### Which of the crystals of space group P4/mmm that contain ruthenium has the wanted elastic constant C13

Using SevenNet-0 in SevenNet 0.13.0, we calculate the elastic constant C13 of 14 crystals of space group P4/mmm that contain ruthenium one at a time until one lies within 5.0 GPa of 152.4 GPa. For each candidate the formation energy is already known from previous calculations, as shown below.

| candidate | formation energy (eV/atom) |
|---|---|
| CuRu | 0.29 |
| Al2RhRu | −0.93 |
| Sr2RuPbO6 | −1.69 |
| Sr2ZrRuO6 | −2.48 |
| KLaRu2O6 | −1.72 |
| Ba2TiRuO6 | −2.46 |
| BaSrTiRuO6 | −2.47 |
| TaNb2Ru3 | −0.25 |
| TiNb3Ru4 | −0.36 |
| TaAlRu2 | −0.64 |
| HfNbRu2Mo4 | −0.13 |
| Al4Ni3Ru | −0.71 |
| Ba2ZrRuO6 | −2.51 |
| Al4CuRu | −0.34 |

Earlier results for crystals of space group P4/mmm that contain ruthenium suggest a rule. Those with a higher formation energy mostly show a higher elastic constant C13, and this steers the choice.

1. Starting with Sr2ZrRuO6, we get 90.7 GPa.
2. The value is too low. Sr2RuPbO6, with a higher formation energy of −1.69 eV/atom, comes next and gives 66.1 GPa.
3. Sr2RuPbO6 went the wrong way relative to the target. The formation energy does not tell the whole story, so the search continues. Since the value is below the target, the next choice is HfNbRu2Mo4, whose formation energy is higher at −0.13 eV/atom. The result is 224.8 GPa.
4. The last two results, joined by a straight line, point to a formation energy near −0.84 eV/atom. Running Al2RhRu, whose formation energy of −0.93 eV/atom is the nearest among those left, gives 154.1 GPa.

This crystal meets the target of 152.4 GPa, and the search stops here.